Runs with PBEsol in VASP are used to pin down the strain along [010] under uniaxial stress at which the transverse strain of TiPt3Si3Ge (Pm) equals 0.3 %, to within 0.1 %. Runs can only be done at -2, -1, +1 and +2 %. Nothing in between is available.

The first run, at -2 %, gives 0.7 %. Because a crystal that is stretched in one direction usually shrinks across it, and the current value is too high, +1 % is the setting to try next. It gives -0.3 %. By a linear estimate the target sits at about -0.8 %, so the next run is at the nearest available setting, -1 %. Result: 0.4 %. Inside the tolerance, so no further runs are needed. Three runs in all.